## Finding the strain along [1-100] under uniaxial stress that gives ZrSe2 (CdI2 type) the wanted uniaxial stress

We need the strain along [1-100] under uniaxial stress that brings the uniaxial stress of ZrSe2 (CdI2 type) to −2.00 GPa, within 0.20 GPa. Runs are made with MACE-MPA-0+D3(BJ) in MACE. Runs are possible at -2, -1, +1 and +2 % only.

Run 1 at +2 % gives 1.98 GPa. The last result was too high. The next step follows because more stretching needs more tensile stress. It is −1 %, which gives −1.05 GPa. A linear estimate puts the target near −1.9 %. The run at −2 %, the nearest available, gives −2.13 GPa. The run at −2 % gives −2.13 GPa. This is within tolerance. Done in three runs.